We want the pressure at which the volume per atom of AlAs (zinc blende) comes to 22.9 Å³, give or take 0.1 Å³, and we are finding it with PET-MAD-S 1.6 in UPET 0.3.1. Only 0, 1, 2 and 3 GPa are open to us as settings for the runs.

We started at 3 GPa and got 22.0 Å³.

Our current value is too low, and pressure lowers the volume per atom. That tells us which side to search, so the next setting was 2 GPa, giving 22.3 Å³.

A straight line through the last two runs reaches the target at about 0.0 GPa. The nearest setting we can use is 0 GPa, which gives 22.9 Å³.

This meets the target of 22.9 Å³ within the tolerance, and the search is finished.

Below is the complete list of runs, kept in the order they were made.

```
pressure (GPa)  volume per atom (Å³)
3                               22.0
2                               22.3
0                               22.9
```